### Searching crystals that contain yttrium for a wanted volume per atom

I looked for a volume per atom of 18.136 Å³, within 0.500 Å³, among 11 crystals that contain yttrium. Each candidate was calculated in turn, using PET-OMat-S in UPET 0.3.1. The mean atomic mass is already known for every candidate. Here it is:

```
candidate   structure  mean atomic mass (u)
Y3Sc3FeSbP         Pm                  67.8
GdYPt2Sb2         R3m                 146.6
Y3AlInN5           Cm                  47.9
Y2AlAg5          R-3m                  93.0
YMnSi          P4/nmm                  57.3
YAlGe            Cmcm                  62.8
YScAl2N4         P4mm                  30.5
Y2FeRuSi2       P-4m2                  65.1
YAl2InN4         Pmmm                  39.2
LuYSi2O7           C2                  39.3
YAuSn          P6_3mc                 134.9
```

Earlier results for crystals that contain yttrium show that those with a higher mean atomic mass mostly have a larger volume per atom. I used that to pick the next candidate.

I started with Y3Sc3FeSbP, which gave 22.783 Å³. The value was too high, so the next candidate needed a lower mean atomic mass. YScAl2N4 has 30.5 u. Its result was 11.212 Å³. The last two results, on a straight line, call for a mean atomic mass near 52.8 u. Among the remaining crystals, YMnSi is closest with 57.3 u. Its result was 18.357 Å³. This one fits, so I stopped here.